We have 13 crystals of space group R3 to choose from. We want one with a minimum direct gap of 1.49 eV, give or take 0.20 eV. Each candidate is calculated in turn with PBE in Quantum ESPRESSO 7.5. The geometry of each crystal was relaxed earlier, using PBEsol. The mean atomic mass is already known for every candidate. Here it is:

| candidate | mean atomic mass (u) |
|---|---|
| YScAl2O6 | 28.4 |
| LiTi2BiO6 | 40.8 |
| Mg2SiGeO6 | 24.5 |
| Al2GaInSe6 | 71.2 |
| KLiNb2O6 | 32.8 |
| Sc2AlGaO6 | 28.3 |
| ZnCd5Te6 | 116.1 |
| AlIn3O6 | 46.7 |
| LaLuSc2O6 | 50.0 |
| ScGa2InS6 | 49.2 |
| MgZn5Te6 | 93.1 |
| YAl2Ga5O12 | 34.2 |
| Li2ZnCdF6 | 30.6 |

Earlier results for crystals of space group R3 show that those with a higher mean atomic mass mostly have a smaller minimum direct gap. We use this to guide the choice.

The first candidate is AlIn3O6. Its minimum direct gap comes out as 1.92 eV.

This is too high, so we go to a crystal with a higher mean atomic mass. That is ScGa2InS6, with 49.2 u. Its result is 1.44 eV.

That is close enough to 1.49 eV. This crystal is the one we wanted.